For FeCoB2 (Pmn2_1), I'm looking for the biaxial strain in the (001) plane that gives a volume per atom of 7.98 Å³ ± 0.01 Å³, using PBEsol in GPAW. The settings we could run are 0, +1, +2 and +3 %. Nothing in between was computed.

Run 1 at 0 % comes out at 7.70 Å³. Stretching a crystal usually gives it more volume. Given that the value is too low, +2 % is the sensible next setting, and it gives 7.88 Å³. A straight line through the last two runs reaches the target at about +3.1 %. The nearest available setting is +3 %, which gives 7.98 Å³. That meets the target of 7.98 Å³ within the tolerance. The search is finished.